# Tuning the mean nearest-neighbour distance of MgAlGaO4 (R3m) by biaxial strain in the (11-20) plane

The aim was to find the biaxial strain in the (11-20) plane at which the mean nearest-neighbour distance of MgAlGaO4 (R3m) reached 1.9328 Å, within 0.0003 Å. This was done with PBEsol calculations in VASP. Runs were possible at -1.2, 0, +1.2 and +2.4 % and at no intermediate or further settings.

The first run, at 0 %, gave 1.9282 Å. Because stretching a crystal usually moves its atoms apart, and the value obtained so far was too low, the appropriate next setting was +2.4 %. It gave 1.9327 Å. The search was therefore finished, having reached 1.9328 Å within the tolerance.